This search looks for the pressure that gives Pt3Sn (Cu3Au type) a density of 17.617 g/cm³, to within 0.030 g/cm³. Each run is a PBE calculation in SIESTA 5.4.2. Calculations are available only at 0, 2, 4 and 8 GPa.

The first run, at 0 GPa, gives 17.281 g/cm³. The last result was too low. In general, pressure raises the density. This led to 4 GPa as the next setting, with a result of 17.618 g/cm³. This is close enough to the target. The search took two runs in all.